Which of 15 crystals of three elements has a minimum direct gap of 5.6 eV, within 0.2 eV? The minimum direct gap was calculated with PBE+D3 in CP2K, one candidate at a time.

For reference, here is the formation energy of every candidate, taken from previous calculations.

| candidate | structure | formation energy (eV/atom) |
|---|---|---|
| ZnSnBr6 | R3 | −0.926 |
| SiPbC2 | P6_3mc | 0.857 |
| MgZnF4 | Cmmm | −2.883 |
| HgPbS2 | R3m | −0.315 |
| MgGeN2 | Pna2_1 | −0.619 |
| Al2SiO5 | Cmcm | −2.862 |
| SiSnC2 | P6_3mc | 0.466 |
| K3HI2 | P4/mmm | −1.146 |
| LaLuO3 | P3m1 | −3.412 |
| Ga2BP3 | P3m1 | −0.258 |
| Al2SiO5 | C2/c | −2.886 |
| Si3As2O9 | P6_3/m | −2.085 |
| Zn5PbS6 | P3m1 | −0.801 |
| Zn3HgSe4 | P3m1 | −0.563 |
| AlB5P6 | P-62m | 0.063 |

For crystals of three elements, previous calculations suggest a simple rule: where the formation energy is higher, the minimum direct gap is mostly smaller. The next candidate is picked accordingly.

The first candidate is K3HI2, whose minimum direct gap comes out at 3.6 eV. The value falls short, which points to a crystal with a lower formation energy. Next is Al2SiO5 (Cmcm) (−2.862 eV/atom), giving 5.6 eV. The search is finished: this is the crystal that was sought, found after two runs.